Biaxial strain in the (0001) plane as a means to set the band gap of Ga5As4P (R3m)

For Ga5As4P (R3m), the band gap is to reach 0.889 eV, within 0.020 eV. The biaxial strain in the (0001) plane needed for this is found with r2SCAN+D3(BJ) calculations in VASP. The crystal structures had been relaxed with PBE before these calculations. The available runs are limited to -1, 0, +1 and +2 %.

The search starts at 0 %. This gives 0.811 eV. The result is too low, but one run cannot show which way to move. A second run at +2 % gives 0.510 eV. The result is further from the target than before. The search turns to -1 %, on the other side. It gives 0.891 eV. That is within the tolerance, so no further run is needed. Between the runs, an interpolation gives -0.97 % as the setting for exactly 0.889 eV.